At which biaxial strain in the (010) plane does GeSnO4 (Pmn2_1) reach a volume per atom of 10.751 Å³, within 0.020 Å³? Rigid-ion Morse calculations in LAMMPS answer this. Runs are possible only at -1, 0, +1 and +2 %.

The run at 0 % comes out at 10.642 Å³. The value is too low. Since stretching a crystal usually gives it more volume, the next setting is +2 %, which gives 10.861 Å³. Drawing a straight line through the last two results gives roughly +1.0 %. The closest setting, +1 %, yields 10.751 Å³. This meets the target: +1 % gives 10.751 Å³, after three runs.